Target: a substitution energy of 3.05 eV, within 0.10 eV. Candidates: 11 chlorine-doped crystals. Method: MACE-MPA-0 in MACE 0.3.16, one candidate at a time. For each candidate, the change in volume per atom is known from earlier calculations. The table shows these values.

```
candidate,crystal structure,defect,change in volume (%)
Sr2RuO4,I4/mmm,"Cl-doped, cell of 35 atoms",2.9
NbN,NiAs type,"Cl-doped, cell of 36 atoms",2.9
SnO2,P4_2/mnm,"Cl-doped, cell of 24 atoms",5.7
Cu2GeS3,Imm2,"Cl-doped, cell of 30 atoms",2.4
YB2,P6/mmm,"Cl-doped, −1% biaxial strain in the (0001) plane, cell of 24 atoms",2.0
HfSO,P2_13,"Cl-doped, cell of 24 atoms",0.2
Zn5HgSeS5,P3m1,"Cl-doped, cell of 48 atoms",0.4
ZnCd4Se2S3,R3m,"Cl-doped, cell of 30 atoms",1.5
Hf2S,P6_3/mmc,"Cl-doped, cell of 24 atoms",0.3
RhIr3O8,Cmmm,"Cl-doped, cell of 24 atoms",3.8
Cu2ZnSnSe4,I-4,"Cl-doped, cell of 40 atoms",0.6
```

Earlier results for chlorine-doped crystals show that those with a larger change in volume per atom mostly have a higher substitution energy. This guides the choice.

First candidate: Cl-doped YB2. Result: 2.33 eV. Below the target, so we move to a larger change in volume per atom. Cl-doped Sr2RuO4 has 2.9 % and gives 1.50 eV. Against the rule of thumb, Cl-doped Sr2RuO4 moved away from the target. Other factors than change in volume per atom matter too. We go on. To bring the result up, we take a crystal with a larger change in volume per atom, namely Cl-doped SnO2 at 5.7 %. Its result is 3.08 eV. The search is complete. This is the crystal it was looking for.